**Search over biaxial strain in the (0001) plane for the target mean nearest-neighbour distance of Zn4TeSe2S (P3m1)**

At which biaxial strain in the (0001) plane does the mean nearest-neighbour distance of Zn4TeSe2S (P3m1) reach 2.441 Å, within 0.001 Å? We answer this with r2SCAN calculations in GPAW. The available runs cover 0, +0.8, +1.6 and +2.4 % and no other settings.

At +2.4 %, the first calculation yields 2.446 Å. Because stretching a crystal usually moves its atoms apart, a result that is too high points to +0.8 % as the next setting. That run gives 2.435 Å. A straight line through the last two runs reaches the target at about +1.67 %. The nearest available setting is +1.6 %, which gives 2.441 Å. With the result inside the tolerance around the target of 2.441 Å, the search finishes after three runs.

The following table collects every run from this report in the order of execution.

| strain (%) | mean nearest-neighbour distance (Å) |
|---|---|
| 2.4 | 2.446 |
| 0.8 | 2.435 |
| 1.6 | 2.441 |